Task: find the biaxial strain in the (001) plane at which the density of Zr3Ru2WSi3 (Amm2) reaches 8.688 g/cm³, within 0.020 g/cm³. Calculations with PET-OMAD-S in UPET. Runs are available only at -1.5, 0, +1.5 and +3 %.

Initial setting +1.5 %, result 8.521 g/cm³. Because stretching a crystal usually lowers its density, a value that is too low calls for a step toward -1.5 %. Run at -1.5 %: 8.843 g/cm³. A line through the last two results gives about -0.1 %. Nearest setting is 0 %, result 8.683 g/cm³. This is within the tolerance around the target of 8.688 g/cm³, so the search ends here after three runs.